**Controlling the mean nearest-neighbour distance of Si2GeSnC2 (Imm2) with the pressure: a worked exercise**

Exercise: find the pressure for which the mean nearest-neighbour distance of Si2GeSnC2 (Imm2) equals 1.982 Å to within 0.002 Å. We use PBEsol, as implemented in VASP 6.6.1. The allowed settings are 0, 3, 6 and 9 GPa, and no others.

Start with a run at 3 GPa. This gives 2.006 Å. The value so far is too high. We know that pressure usually brings the atoms closer together. This tells us which side to search. The next setting is 6 GPa, and it gives 1.994 Å.

We draw a straight line through the last two results. It meets the target near 9.0 GPa. We run at 9 GPa, the closest setting, and get 1.983 Å. That is close enough to 1.982 Å. No further run is needed.